The aim was a volume per atom of 23.34 Å³ for Al2Ga3P5 (Cm), within 0.20 Å³, by varying the share of Ga replaced by In. Calculations used PBEsol in VASP 6.6.1. Only 0, 33.3, 66.7, 83.3 and 100 % are available as settings for the runs.

The first run, at 33.3 %, gives 21.22 Å³.

The value is too low, and one run does not show which way to go. A run at 83.3 % gives 22.79 Å³.

The value moved toward the target but did not reach it. The next run, at 100 %, gives 23.34 Å³.

This meets the target within the tolerance. The search required three runs.